Adjusting strain along [0001] under uniaxial stress to reach a set minimum direct gap in Be3Cd3SeS5 (P3m1)

This search looked for the strain along [0001] under uniaxial stress that brought the minimum direct gap of Be3Cd3SeS5 (P3m1) to 1.319 eV, with a tolerance of 0.020 eV, using PBEsol+D3 in GPAW. The geometries had been relaxed with a different method, r2SCAN, prior to these calculations. Only the settings -1, 0, +1 and +2 % were available for the runs.

Starting at 0 %, the calculated value was 1.527 eV. As the value exceeded the target and one run could not show the direction, a second run was made at +1 %. It returned 1.425 eV. The last two runs, joined by a straight line, pointed to about +2.0 %. At +2 %, the closest available setting, the result was 1.311 eV. The result lay close enough to the target of 1.319 eV, so the search stopped here.